### Tuning the c-axis Drude plasma energy of LaCo2B2 (I4/mmm) by strain along [001] under uniaxial stress

The question here is the strain along [001] under uniaxial stress at which the c-axis Drude plasma energy of LaCo2B2 (I4/mmm) comes to 4.367 eV, within 0.008 eV. It is answered by calculations with PBEsol in the unnamed code. Calculations can be done at 0, +1, +2 and +3 % and at no other setting.

The search begins at 0 %, with a result of 4.483 eV. A value that is too high at the outermost setting leaves a single direction open. The search therefore continues with +1 % and obtains 4.416 eV. The last two runs, joined by a straight line, point to about +1.7 %. At +2 %, the nearest setting available, the result is 4.365 eV. With this value the target of 4.367 eV is met, and no further run is needed.